The question is at which pressure the volume per atom of FePt (P4/mmm) reaches 13.045 Å³, within 0.050 Å³. I answered it with MEAM calculations in LAMMPS. The settings available to me are 0, 5, 10 and 20 GPa, and nothing in between.

I started at 20 GPa. That gives 12.373 Å³. The current value is too low. The relevant fact here is that pressure lowers the volume per atom. Following it, the next setting is 10 GPa. That run gives 12.807 Å³.

Drawing a straight line through the last two points puts the target near 4.5 GPa. The nearest setting I can use is 5 GPa. It gives 13.057 Å³. This is close enough to 13.045 Å³. The search ends after three runs.